# Screening of crystals of space group Pmc2_1 for a target volume per atom

Target: a volume per atom of 9.669 Å³, within 0.600 Å³. Candidates: 10 crystals of space group Pmc2_1. Method: r2SCAN in VASP 6.6.1, one candidate per run. The mean atomic mass of each candidate is already known and is listed below.

```
candidate  mean atomic mass (u)
ZnCdSe2                   83.93
AlGaBi2                  128.67
GaInAsP                   72.61
VNi2Si                    49.10
TiVGa5                    63.92
InCuSnO4                  51.58
HgSnH2O4                  48.16
ZnInNO                    52.55
AlCoNO                    28.98
HgGeH2O4                  42.40
```

Earlier results show that volumes per atom of crystals of space group Pmc2_1 mostly rise with their mean atomic masses. The choice of candidates follows this.

The first candidate is HgSnH2O4. Its volume per atom comes out as 11.086 Å³.

Too high. Moving to a lower mean atomic mass, the next run is HgGeH2O4 (mean atomic mass 42.40 u), with a result of 9.810 Å³.

This crystal is the one sought, and the search ends.